For CaMgCl4 (C2/m), the strain along [010] under uniaxial stress is sought that gives a minimum direct gap of 5.04 eV, with a tolerance of 0.01 eV. All runs use PBE+D3(BJ) in Quantum ESPRESSO 7.5. No setting other than -1, 0, +1 and +2 % can be used in the runs.

An initial run at −1 % returns 5.09 eV. The first run used an end setting of the range and its result was too high, so only settings on one side remain. The next is +1 %, which gives 5.03 eV. The value is within the tolerance, which ends the search after two runs.